Calculations with PBE in VASP were used to determine the share of Na replaced by Rb for which NaO3 (I4/mcm) reaches a density of 2.772 g/cm³, within 0.020 g/cm³. Calculations are available only at 0, 25, 50, 75 and 100 %, so the answer is limited to these settings.

At 50 %, the starting point, the result is 2.542 g/cm³. This is too low, and since one run does not show which way to go, we made a second run at 0 %, which gives 2.305 g/cm³. By a linear estimate from the last two results the target lies near 99 %, so the next run was at 100 %, the closest available, giving 2.772 g/cm³. With this the target of 2.772 g/cm³ is met within the tolerance, and the search is complete.